Which of 11 crystals of space group P6_3/mmc that contain sulfur has a density of 8.666 g/cm³, to within 0.200 g/cm³? To answer this, candidates are calculated one after another with r2SCAN, using the unnamed plane-wave code.

The known values of mean atomic mass for the candidates are collected in the table below.

| candidate | mean atomic mass (u) |
|---|---|
| GaInS3 | 56 |
| Nb2CS | 57 |
| Zr2SN2 | 49 |
| BaNbS3 | 65 |
| Hf2S | 130 |
| BaTaS3 | 83 |
| BaS | 85 |
| NaLiS2 | 24 |
| NbPbS2 | 91 |
| BaPdS3 | 68 |
| BaVS3 | 57 |

For crystals of space group P6_3/mmc that contain sulfur, a higher mean atomic mass has mostly been accompanied by a higher density in earlier results. This relation is used to direct the search.

1. The first candidate is Hf2S, whose density comes out as 11.114 g/cm³.
2. Because the result is too high, a candidate with a lower mean atomic mass followed, namely BaS with 85 u. The calculated value is 3.514 g/cm³.
3. Since the value falls short of the target, the next candidate was chosen with a higher mean atomic mass. This is NbPbS2, at 91 u, and the result was 6.831 g/cm³.

After three runs, the search is closed without a suitable crystal. The results obtained, read together with the guiding rule, place the required mean atomic mass between 91 u and 130 u. No untried candidate lies within these bounds. The nearest value recorded was 6.831 g/cm³, for NbPbS2.